# Finding the biaxial strain in the (001) plane that gives WMoSi4 (P4/nmm) the wanted density

Goal: find the biaxial strain in the (001) plane that brings the density of WMoSi4 (P4/nmm) to 8.317 g/cm³, give or take 0.020 g/cm³. Method: TM, code: VASP. Calculations can be done at -1, 0, +1 and +2 %, and at no other setting.

A first calculation at 0 % yields 8.172 g/cm³. Our last value was too low, and since stretching a crystal usually lowers its density, we know where to look next. The run at −1 % gives 8.306 g/cm³. This is close enough to the target of 8.317 g/cm³, and the search stops after two runs.